Target: a band gap of 5.02 eV for MgS (rock salt), to within 0.02 eV, by varying the shear strain between [110] and [001]. Calculations were done with GLLB-SC in GPAW 26.7.0. The crystal structures had been relaxed beforehand with PBEsol. Calculations can only be run at the following settings: 0, +1.5, +3 and +4.5 %.

A first calculation at 0 % yields 5.39 eV. Starting from an extreme setting gave a value above the target. That leaves only the settings on one side, and +1.5 % comes next, at 5.28 eV.

A straight line through the last two runs reaches the target at about +5.0 %. The nearest available setting is +4.5 %, which gives 5.02 eV. Close enough to 5.02 eV, so the search is complete.